This section concerns the biaxial strain in the (010) plane needed for the in-plane stress of ZrTiPt2Si4 (Pm) to reach 1.50 GPa, within a tolerance of 0.30 GPa. I ran PBE calculations in Quantum ESPRESSO 7.5 at successive settings. Calculations can be carried out only at the following settings: -1.5, -0.75, +0.75 and +1.5 %.

I started the search at +1.5 %, which gave 2.49 GPa. Given that more stretching needs more tensile stress, and that the value so far was too high, the appropriate next setting was −0.75 %. At this setting I found −1.47 GPa. The last two runs, joined by a straight line, point to about +0.94 %. At +0.75 %, the closest available setting, I obtained 1.30 GPa. With this value inside the tolerance, I stopped the search after three runs in total.

All runs described above are collected below in the order in which they were made.

```
strain (%)  in-plane stress (GPa)
1.5                          2.49
−0.75                       −1.47
0.75                         1.30
```